Search over strain along [111] under uniaxial stress for a target band gap of BaSnO3 (cubic perovskite)

I wanted to know at which strain along [111] under uniaxial stress the band gap of BaSnO3 (cubic perovskite) reaches 3.00 eV, within 0.01 eV. I answered this with calculations using GLLB-SC in GPAW. All calculations start from structures that I relaxed earlier with PBEsol. The answer has to come from runs at -1, -0.5, 0, +0.5 and +1 %, as I cannot run at any other setting.

The first run, at +1 %, gives 2.87 eV. My first run used a setting at one end of the range, and its value came out too low. That leaves only the settings on one side, so I ran +0.5 % next. It gives 2.92 eV. The linear estimate from the last two runs is about -0.30 %. I used -0.5 %, the nearest setting available, and it gives 3.00 eV. That result lies close enough to the target of 3.00 eV, and the search stops after three runs.